Here the aim was a mean nearest-neighbour distance of 2.46 Å, within 0.02 Å, among 12 crystals of space group Pnma. Each candidate was calculated in turn at the rVV10 level in VASP.

The table below lists the known mean atomic mass of each candidate.

```
candidate  mean atomic mass (u)
Sb2Se3                    96.09
GeS                       52.34
GeTe                     100.11
TiCoSi                    44.96
ZrTe                     109.41
CoWSi                     90.29
SnSO4                     35.79
WSe2                     113.93
RuGe                      86.85
SnS                       75.38
SnSe                      98.84
GeSe                      75.80
```

For crystals of space group Pnma, earlier results indicate that the mean nearest-neighbour distance is mostly larger where the mean atomic mass is higher. This served as a guide in the search.

The first candidate, Sb2Se3, gives a mean nearest-neighbour distance of 2.73 Å. Next, SnS was chosen for its lower mean atomic mass of 75.38 u, since the previous value was too high. It yields 2.68 Å. Being too high, the value calls for a lower mean atomic mass. For GeS, with 52.34 u, the result is 2.49 Å. Following the linear estimate of about 48.70 u for the mean atomic mass, the next candidate was TiCoSi (44.96 u), which yields 2.40 Å. With the results in hand and the search rule applied, the wanted crystal is expected to have a mean atomic mass between 44.96 u and 52.34 u. Among the candidates not yet tried, none lies in that range, and the search therefore ends here. The closest value was found for GeS, namely 2.49 Å.